At which share of Se replaced by S does the extinction coefficient at 589 nm of Ag4TeSe5 (I4/m) reach 1.499, within 0.070? Calculations with r2SCAN in VASP answer this. We are restricted to runs at 0, 40, 60, 80 and 100 %.

The search begins with a run at 40 %, which gives 2.398. Since the result is too high and one point alone does not give a direction, a second run follows at 80 %. The result is 1.652. The last step went the right way but not far enough, so the next run is at 100 %, further on. It gives 1.485. This meets the target of 1.499 within the tolerance, and the search ends. Interpolated between the runs, the value would equal 1.499 at about 98.3 %.